## Tuning the minimum direct gap of BiF3 (Pnma) by biaxial strain in the (001) plane

For BiF3 (Pnma), the biaxial strain in the (001) plane is varied until the minimum direct gap is within 0.01 eV of 4.37 eV. The runs use PBE in CP2K 2026.2. No runs can be made at settings other than -4.5, -3, -1.5 and 0 %.

The first run, at -1.5 %, gives 4.48 eV. Since the result is too high and the direction of change is unknown from one point, a run at -3 % is added. It yields 4.40 eV. The change was in the right direction but too small. A run further on, at -4.5 %, gives 4.37 eV. With this result the target of 4.37 eV is met within the tolerance, after three runs in total.